## Log: screening films that contain tantalum by density of states near the Fermi level

Question for this entry: which of the 12 films that contain tantalum reaches a density of states near the Fermi level of 0.365 states/eV per atom (within 0.020 states/eV per atom)? Each candidate gets its own LDA calculation in the unnamed code.

Here is the mean nearest-neighbour distance of each candidate, as known from earlier work:

```
candidate          crystal structure                     film  mean nearest-neighbour distance (Å)
Ta5W7Mo2(100)                      –  11 Å, Mo at the surface                                 2.66
TaGeAs(0001)                       –   9 Å, As at the surface                                 2.61
HfTiTaN3(11-20)                 P3m1                    7.7 Å                                 2.04
Ta10Ge2As3P5(010)                  –   8 Å, Ge at the surface                                 2.50
TaN(10-10)                         –   7 Å, Ta at the surface                                 2.06
Ti2Ta3NbSi6(100)                   –  10 Å, Nb at the surface                                 2.54
Ta10Bi2As3P5(010)                  –   8 Å, Bi at the surface                                 2.54
TiTaSi2(010)                    Cmmm                   11.1 Å                                 2.55
ZrTi2Ta3Si6(100)                   –  10 Å, Zr at the surface                                 2.55
TaAlGe(0001)                       –   9 Å, Al at the surface                                 2.61
TaRe(100)                       Cmmm                    7.9 Å                                 2.62
TaSiGe(0001)                       –   9 Å, Si at the surface                                 2.53
```

For films that contain tantalum, earlier results suggest that when the mean nearest-neighbour distance is larger, the density of states near the Fermi level is mostly higher as well. That guides my next pick.

1. First run: TiTaSi2(010), with a density of states near the Fermi level of 0.592 states/eV per atom.
2. Above target. Next candidate: Ta10Ge2As3P5(010), mean nearest-neighbour distance 2.50 Å, which is smaller. It gives 0.629 states/eV per atom.
3. I expected Ta10Ge2As3P5(010) to come closer, but it moved away. The mean nearest-neighbour distance does not tell the whole story. To bring the value down I chose TaN(10-10), whose mean nearest-neighbour distance of 2.06 Å is smaller. Its result is 0.378 states/eV per atom.

Close enough to 0.365 states/eV per atom. This is the one.